At which pressure does the lattice parameter a of SiGe2SnO8 (Imm2) come to 6.168 Å, within 0.005 Å? We answer this with r2SCAN runs in VASP. We can run the calculations only at 0, 4, 8 and 12 GPa.

We start at 4 GPa and get 6.200 Å. The value so far is too high. Since pressure usually shortens the lattice parameters, the next run moves to 8 GPa, which gives 6.166 Å. The value is close enough to 6.168 Å, so the search closes after two runs. Between the runs, interpolation places exactly 6.168 Å at roughly 7.76 GPa.